Our task is to locate the pressure that brings the volume per atom of CaCuSO (Pmmm) to 15.8 Å³, within 0.1 Å³, by means of PBE calculations in VASP 6.6.1. The search is restricted to the settings at which runs can be performed, namely 0, 1.5, 3 and 4.5 GPa.

We begin at 0 GPa, which yields 16.8 Å³. Because pressure lowers the volume per atom, a result that is too high tells us on which side of the current setting to look. The next run uses 1.5 GPa and yields 16.4 Å³.

We have moved the right way but have not yet gone far enough. A run at 3 GPa gives 16.1 Å³. From a linear estimate based on the last two runs, the target should be reached at about 4.5 GPa. The run at 4.5 GPa, the nearest possible setting, gives 15.8 Å³. This value is close enough to 15.8 Å³, and the search is complete after four runs.